Finding the biaxial strain in the (110) plane that gives Rb2HgO2 (I4/mmm) a chosen volume per atom

We want to know at which biaxial strain in the (110) plane the volume per atom of Rb2HgO2 (I4/mmm) reaches 24.43 Å³, within 0.05 Å³. We answer this with PET-OMat-S+D3(BJ) calculations in UPET. Runs are available at -3, -2, -1 and 0 % and at no other settings.

We begin at 0 % and obtain 24.75 Å³. The value obtained so far is too high. Since stretching a crystal usually gives it more volume, the next run uses -2 %, which gives 24.08 Å³. Drawing a straight line through the last two points puts the target near -1.0 %. We run the closest available setting, -1 %, and obtain 24.42 Å³. This is within the tolerance, so the search is complete.